# Finding the biaxial strain in the (0001) plane at which B2PN (R3m) reaches a target density

Target: a density of 3.232 g/cm³ for B2PN (R3m), with a tolerance of 0.010 g/cm³. We vary the biaxial strain in the (0001) plane and calculate each case with PBE in CP2K. The settings we can actually compute are -2, -1, 0, +1 and +2 %, and no others.

The first calculation is at -1 %, and it gives 3.172 g/cm³. The current value is too low, and stretching a crystal usually lowers its density. So the next run uses -2 %. The result is 3.229 g/cm³. 3.229 g/cm³ at -2 % is close enough to 3.232 g/cm³, reached after two runs.